## Search among point defects in crystals that contain sulfur for a target change in volume per atom

We searched 12 point defects in crystals that contain sulfur for one with a change in volume per atom of 2.706 % (within 0.200 %). Candidates were calculated one after another with PBE+D3(BJ) in Quantum ESPRESSO. The distance to the site's neighbours of each candidate was already known from earlier calculations and is listed below.

```
candidate  crystal structure                      defect  mean distance to neighbours (Å)
Ga4TeSe2S               P3m1                     12.5% P                           2.3360
In4Te2SeS               P3m1  Sb-doped, cell of 32 atoms                           2.7924
Al2SeS                 P-6m2  As-doped, cell of 32 atoms                           2.4091
In2SeS                   R3m  Te-doped, cell of 28 atoms                           2.8232
Sn2SeS3                 P3m1  As-doped, cell of 24 atoms                           2.7288
BeGeS3                   R3m  Bi-doped, cell of 35 atoms                           2.6653
GaInSeS                 P3m1                    12.5% Sb                           2.6051
Sb2S3                   Pnma  Bi-doped, cell of 40 atoms                           2.7096
GaInS2                 P-6m2  Cd-doped, cell of 32 atoms                           2.5761
Hg4TeSe2S               Amm2                      25% Cu                           2.4545
SbSBr                   Pnma  As-doped, cell of 24 atoms                           2.7292
SiS2                    Ibam  Sb-doped, cell of 36 atoms                           2.5610
```

We used a trend from earlier results for point defects in crystals that contain sulfur: those with a larger distance to the site's neighbours mostly have a larger change in volume per atom. The first candidate was Bi-doped BeGeS3, and its change in volume per atom came out as 2.341 %. The value was below the target. We moved to a larger distance to the site's neighbours and took Bi-doped Sb2S3 (2.7096 Å), which gave 0.291 %. For Bi-doped Sb2S3, the value moved away from the target, which showed that the distance to the site's neighbours was not the only factor. We carried on with the search. Since the result was too low, we chose Te-doped In2SeS, with a larger distance to the site's neighbours (2.8232 Å). Its result was 2.775 %. That matched the target of 2.706 %, and no further crystals were checked.